At which strain along [001] under uniaxial stress does the minimum direct gap of LaAlO3 (I4/mcm) come to 3.78 eV, within 0.01 eV? This question is addressed by PBE calculations performed with Quantum ESPRESSO. The search is restricted to the discrete settings -1, 0, +1 and +2 %.

Starting at +2 %, we obtain 3.49 eV. Because the first run, performed at the limiting setting, fell short of the target, the search is confined to one side, and +1 % is evaluated next, yielding 3.58 eV. A linear estimate from the two latest runs gives approximately -1.2 %. Running at the nearest available setting, -1 %, yields 3.78 eV. This value meets the target within the tolerance, and no further calculations are required.

The runs are tabulated below in the order in which they were made.

```
strain (%)  minimum direct gap (eV)
2                              3.49
1                              3.58
-1                             3.78
```